## The minimum direct gap across crystals that contain lead and the search for a desired value

There are 16 crystals that contain lead to choose from, and the aim is a minimum direct gap of 3.62 eV, within 0.08 eV. Each candidate's minimum direct gap is computed separately at the MS2 level in VASP 6.6.1.

The table below gives the mean atomic mass of each candidate, which is known in advance.

<table>
<tr><th>candidate</th><th>structure</th><th>mean atomic mass (u)</th></tr>
<tr><td>CsPbI3</td><td>Cmcm</td><td>144.2</td></tr>
<tr><td>Mg5PbSe3S3</td><td>Cm</td><td>55.2</td></tr>
<tr><td>HgPbSe2</td><td>P-4m2</td><td>141.4</td></tr>
<tr><td>NbAlPb2O6</td><td>Pmm2</td><td>63.0</td></tr>
<tr><td>CdPbS2</td><td>P-4m2</td><td>95.9</td></tr>
<tr><td>ScNbPb2O6</td><td>Pmm2</td><td>64.8</td></tr>
<tr><td>SnPbO3</td><td>P4mm</td><td>74.8</td></tr>
<tr><td>TaAlPb2O6</td><td>P4/mmm</td><td>71.8</td></tr>
<tr><td>BaSn2PbO6</td><td>P4/mmm</td><td>67.8</td></tr>
<tr><td>SnPbTe2</td><td>R-3m</td><td>145.3</td></tr>
<tr><td>Hf2TiPb3O9</td><td>P4/mmm</td><td>78.0</td></tr>
<tr><td>PbZrO3</td><td>cubic perovskite</td><td>69.3</td></tr>
<tr><td>BaZr2PbO6</td><td>P4mm</td><td>62.3</td></tr>
<tr><td>HfPbO3</td><td>cubic perovskite</td><td>86.7</td></tr>
<tr><td>PbTe</td><td>rock salt</td><td>167.4</td></tr>
<tr><td>NbPb2BiO6</td><td>Pmm2</td><td>81.2</td></tr>
</table>

The choice is guided by earlier results for crystals that contain lead, in which the minimum direct gap is mostly smaller where the mean atomic mass is higher.

1. Starting with PbZrO3, one obtains a minimum direct gap of 2.43 eV.
2. To raise the result, a candidate with a lower mean atomic mass is needed, and BaZr2PbO6 (62.3 u) is calculated next, giving 3.60 eV.

The result agrees with the target of 3.62 eV to within the tolerance, so this crystal is the one required.